The minimum direct gap of Si3SnO8 (C2/m) should come to 3.148 eV, within 0.020 eV. Runs with PBE in VASP search for the biaxial strain in the (010) plane that gives it. Runs are possible only at -3, -2, -1 and 0 %.

The search starts at 0 %, which gives 3.052 eV. The opening run took the outermost setting and fell short of the target. This leaves a single direction open. Moving to -1 % gives 3.156 eV. With this result inside the tolerance, the search is complete. An interpolation between runs gives about -0.92 % for exactly 3.148 eV.